Which biaxial strain in the (0001) plane gives InAlN2 (R3m) the wanted density

Using PBEsol in VASP, I searched for the biaxial strain in the (0001) plane at which InAlN2 (R3m) has a density of 5.47 g/cm³, to within 0.01 g/cm³. The available runs cover -1, 0, +1 and +2 % and nothing in between.

Starting at +2 %, I obtain 5.31 g/cm³.

With the value too low, I used what is known from physics: stretching a crystal usually lowers its density. That pointed me to 0 %, and the run gave 5.47 g/cm³.

This lies close enough to the target of 5.47 g/cm³, and I stopped after two runs.